This section seeks the biaxial strain in the (0001) plane that brings the strain normal to the plane of Al3In3As2N4 (P3m1) to 1.021 % within 0.100 %, using a series of r2SCAN calculations in VASP 6.6.1. The set of settings at which calculations were possible is limited to -1.5, -0.75, +0.75 and +1.5 %.

At +1.5 %, the initial run yields -0.982 %. At this stage the result is too low. It is known that a crystal that is stretched in a plane usually gets thinner across it, and the search therefore moves to -0.75 %. This setting gives 0.517 %. The last two results, joined by a straight line, indicate a setting of about -1.51 %. The next run uses the closest available value, -1.5 %, and gives 1.033 %. With this result inside the tolerance, the search is complete after three runs.